**Adjustment of the biaxial strain in the (0001) plane to reach a chosen maximum zone-centre phonon frequency without LO shift for InBSbN (P3m1)**

This workflow searches for the biaxial strain in the (0001) plane that brings the maximum zone-centre phonon frequency without LO shift of InBSbN (P3m1) to 875.3 cm⁻¹ (tolerance 0.8 cm⁻¹). Each run is a PET-MAD-S 1.6 calculation in UPET 0.3.1. The permitted settings are fixed at -1.2, 0, +1.2 and +2.4 %, and no other values can be requested.

The first run, at 0 %, gives 873.6 cm⁻¹. The result falls short of the target. To establish the direction, a further run is made at +1.2 %, returning 877.7 cm⁻¹. No setting meets the tolerance. The target of 875.3 cm⁻¹ lies between the results for the neighbouring settings 0 % and +1.2 %, but neither is close enough. The nearer is 0 %, at 873.6 cm⁻¹. A straight line between the two results reaches the target at about +0.5 %.